At which strain along [110] under uniaxial stress does the band gap of PbTe (rock salt) reach 0.981 eV? We allow a tolerance of 0.020 eV and find the answer with r2SCAN calculations in the unnamed code. We cannot choose any setting we like here. The only ones we can run are 0, +1.5, +3 and +4.5 %.

The search starts at 0 %, where the result is 1.089 eV. With +3 %, the next run gives 0.851 eV. We chose this setting because the first run, made at one end of the range, gave a value that was too high, which leaves only the settings on one side. A linear estimate from the last two runs puts the target at about +1.4 %. The nearest setting we can use is +1.5 %, which gives 0.976 eV. We have reached 0.981 eV within the tolerance, and the search ends here.